### Choice of the biaxial strain in the (001) plane for a prescribed in-plane stress of BiVO4 (I4_1/amd)

Calculations with MACE-MPA-0 (MACE 0.3.16) are used to find the biaxial strain in the (001) plane that brings the in-plane stress of BiVO4 (I4_1/amd) to 1.9 GPa, within 0.4 GPa. Calculations are available only at the following settings: -2.4, -1.2, +1.2 and +2.4 %.

The first setting, +2.4 %, yields 3.2 GPa. The current value is too high. Since more stretching needs more tensile stress, the next run uses +1.2 % and gives 1.8 GPa. This agrees with the target within the tolerance. The search ends after two runs. An interpolated value of about +1.29 % corresponds to exactly 1.9 GPa.